The task is to find, among 10 crystals that contain zinc, a crystal with a mean nearest-neighbour distance of 2.477 Å, give or take 0.005 Å. We compute the candidates one by one with Stillinger-Weber in LAMMPS 22 Jul 2025. For all candidates, the mean atomic mass is known in advance:

```
candidate,mean atomic mass (u)
Zn3Cd2Te3Se2 (R3m),96.17
Zn4CdSe2S3 (Cm),62.81
Zn4CdSe5 (I-4m2),76.88
ZnSe (P6_3mc),72.18
ZnCd4Se2S3 (Imm2),76.91
ZnCd3Se3S (Pm),83.95
Zn4Te2SeS (P1),78.47
Zn2CdSe3 (P6_3mc),80.01
Zn3Te2Se (I-4m2),88.39
ZnCdTeSe (Pmm2),96.09
```

Earlier results for crystals that contain zinc show that a higher mean atomic mass mostly goes with a larger mean nearest-neighbour distance. This guides the choice.

1. First candidate: Zn3Cd2Te3Se2, with 2.573 Å.
2. Above target. Zn4Te2SeS has a lower mean atomic mass, 78.47 u, and gives 2.471 Å.
3. A line through the last two points suggests a mean atomic mass of roughly 79.51 u. Among those left, Zn2CdSe3 is closest at 80.01 u and gives 2.476 Å.

That is the crystal we were after. The search ends.